The question is which of 9 crystals of space group P-4m2 has a minimum direct gap of 0.636 eV, within 0.100 eV. It is answered by calculating the minimum direct gap of the candidates one by one, with G0W0@PBEsol in VASP. A different method, PBEsol, had been used to relax the crystal structures before these calculations were made.

Before the search is started, the mean atomic mass is known for every candidate, as shown below.

```
candidate,mean atomic mass (u)
ZrHfS4,66
Ga4AsP3,56
Zr3HfO8,48
ZrHfTi2O8,41
MgZnO2,30
AlInSbP,74
GaAlAs2,62
ScInN2,47
Al2SbAs,63
```

Earlier results for crystals of space group P-4m2 show that those with a higher mean atomic mass mostly have a smaller minimum direct gap. This is used to guide the choice of the next candidate. The search is started with Zr3HfO8. Its minimum direct gap comes out as 5.819 eV. A higher mean atomic mass should bring the value down, so ZrHfS4 is chosen, with 66 u. Its result is 1.439 eV. A linear estimate from the last two results gives a mean atomic mass of about 69 u for the target. Among those left, AlInSbP is nearest with 74 u. It gives 0.594 eV. The target, 0.636 eV, is met within the tolerance, so the search ends with this crystal after three runs.